We search 15 crystals that contain oxygen for one with a band gap of 0.977 eV, within 0.200 eV. Each candidate is calculated separately with PBE in CP2K 2026.2.

For each candidate, the mean nearest-neighbour distance is known from earlier calculations:

```json
[
  {"candidate": "LiCoO2", "structure": "P6_3mc", "mean nearest-neighbour distance (Å)": 1.971},
  {"candidate": "HfTiO4", "structure": "Pmn2_1", "mean nearest-neighbour distance (Å)": 1.898},
  {"candidate": "LuScTaNbO8", "structure": "P2", "mean nearest-neighbour distance (Å)": 1.964},
  {"candidate": "KLaZr2O6", "structure": "I-42m", "mean nearest-neighbour distance (Å)": 2.216},
  {"candidate": "In2CO", "structure": "P3m1", "mean nearest-neighbour distance (Å)": 2.218},
  {"candidate": "CaSO4", "structure": "F-43m", "mean nearest-neighbour distance (Å)": 1.617},
  {"candidate": "Sr2VGaO6", "structure": "Fm-3m", "mean nearest-neighbour distance (Å)": 2.081},
  {"candidate": "NaWO2", "structure": "R-3m", "mean nearest-neighbour distance (Å)": 2.193},
  {"candidate": "RbClO4", "structure": "F-43m", "mean nearest-neighbour distance (Å)": 1.784},
  {"candidate": "La2LuAl3O9", "structure": "Cmmm", "mean nearest-neighbour distance (Å)": 2.032},
  {"candidate": "BaSrSnPbO6", "structure": "I-4", "mean nearest-neighbour distance (Å)": 2.236},
  {"candidate": "LiTaO3", "structure": "Pnma", "mean nearest-neighbour distance (Å)": 1.939},
  {"candidate": "La2Nb2O9", "structure": "C2/m", "mean nearest-neighbour distance (Å)": 2.022},
  {"candidate": "NaAlO2", "structure": "R-3m", "mean nearest-neighbour distance (Å)": 2.053},
  {"candidate": "CaFe2PbO6", "structure": "P4/mmm", "mean nearest-neighbour distance (Å)": 2.070}
]
```

We use a trend from earlier results for crystals that contain oxygen: where the mean nearest-neighbour distance is larger, the band gap is mostly smaller.

1. We calculate CaSO4 first and get 5.053 eV.
2. This is too high, so we pick a crystal with a larger mean nearest-neighbour distance: LiCoO2, at 1.971 Å. It gives 1.056 eV.

That is the crystal we were after. The search ends.